At which biaxial strain in the (001) plane does the minimum direct gap of ZrTi3O8 (Pm) reach 3.311 eV, within 0.004 eV? This is answered with PBEsol calculations in the unnamed code. Runs are available only at -2.4, -1.6, -0.8 and 0 %.

First run, at 0 %: 3.192 eV. The first run used the setting at one end of the range, and its value came out too low. That leaves only the settings on one side, so -1.6 % is tried next. It gives 3.303 eV. The step was in the right direction but too small. At -2.4 %, further along, the result is 3.312 eV. This is within tolerance. The search ends.